# Selecting from crystals of two elements by band gap

Which of the 10 crystals of two elements reaches a band gap of 9.71 eV, within 0.20 eV? To answer this, HSE06@PBE calculations in GPAW are run for one candidate at a time. Structures used here come from an earlier relaxation with r2SCAN+D3(BJ). For every candidate, the known mean atomic mass is given in the following table.

```
candidate  structure  mean atomic mass (u)
GaTe           P-6m2                    99
InTe            C2/m                   121
Se3Cl2        P2_1/c                    62
LiF           I4/mmm                    13
GeC         P6_3/mmc                    42
MgI2       CdI2 type                    93
WS3           P4/ncc                    70
GeS2            Ibam                    46
SeI             Aea2                   103
HO          P4_12_12                     9
```

In earlier results for crystals of two elements, the band gap is mostly smaller where the mean atomic mass is higher. This is used to choose the next candidate. For MgI2, the first candidate, the band gap comes out as 4.47 eV. Since the result is below the target, the next candidate has a lower mean atomic mass. The choice is LiF (13 u), which gives 9.60 eV. That value lies close enough to 9.71 eV, and this crystal ends the search after two runs.